Selection of single layers by electron affinity

Calculations with PBE+D3(BJ) in VASP are used to search 9 single layers for an electron affinity of 2.63 eV, within 0.08 eV. One candidate is calculated at a time. All crystal structures had been relaxed with PBEsol before the present calculations were made.

Values of the band gap from earlier calculations are available for all candidates and are tabulated below.

```
candidate,band gap (eV)
As2Se3,0.75
Bi2Se3,1.19
BaIF,4.32
SrIF,4.62
BiSbN2F2,1.89
MgCdCl4,4.46
BaSrI2F2,4.46
Sb2Se3,0.78
In2Se3,1.29
```

Earlier results for single layers show that those with a larger band gap mostly have a smaller electron affinity. This guides the choice of the next candidate.

1. The search begins with BaSrI2F2. Its electron affinity is calculated as 2.30 eV.
2. Since the result falls short of the target, the next candidate should have a smaller band gap. This is BaIF (4.32 eV), which gives 2.48 eV.
3. To raise the result, the next crystal has a smaller band gap: BiSbN2F2, at 1.89 eV. Its calculation gives 4.42 eV.

After three runs, no untried candidate lies within the expected range of band gap, which runs from 1.89 eV to 4.32 eV. The nearest value recorded was 2.48 eV, for BaIF. The search therefore ends here without a result.